We seek, among 13 films with (11-20) faces that contain carbon, one whose work function is 3.061 eV within 0.060 eV, calculating the work function of one candidate at a time with PBEsol in VASP.

The table lists the mean nearest-neighbour distance of each candidate as obtained in earlier calculations.

```
candidate,crystal structure,film,mean nearest-neighbour distance (Å)
NbSi3C4(11-20),R3m,7.8 Å,1.8610
ZrVWC2(11-20),R3m,7.7 Å,2.0458
ZrSiC2(11-20),P3m1,8.3 Å,1.9661
TiNbCN(11-20),R3m,7.7 Å,2.0608
La2CCl(11-20),R-3m,5.7 Å,2.5746
TaSiC2(11-20),P3m1,6.4 Å,1.8898
ZrNbC2(11-20),R-3m,9.6 Å,2.1679
ZrWC(11-20),P3m1,7.8 Å,2.1051
VSiC2(11-20),R3m,6.2 Å,1.8440
Y2MgC2(11-20),P-6m2,3.7 Å,2.3614
TiTaC2(11-20),R-3m,4.6 Å,2.1291
Ga2CO(11-20),P3m1,9.9 Å,1.9263
Ta3Nb2C5(11-20),–,"8 Å, Nb at the surface",2.1392
```

Trend for films with (11-20) faces that contain carbon from earlier results: larger mean nearest-neighbour distance, mostly smaller work function. The candidates are chosen accordingly.

The first candidate is Ga2CO(11-20). Its work function: 4.974 eV. Since the last result is too high, the next candidate has a larger mean nearest-neighbour distance: La2CCl(11-20), at 2.5746 Å, giving 2.500 eV. The linear estimate for the mean nearest-neighbour distance is about 2.4276 Å, and of the remaining candidates Y2MgC2(11-20) comes nearest, with 2.3614 Å. It gives 3.070 eV. The target is 3.061 eV, and this crystal meets it. Total: three runs.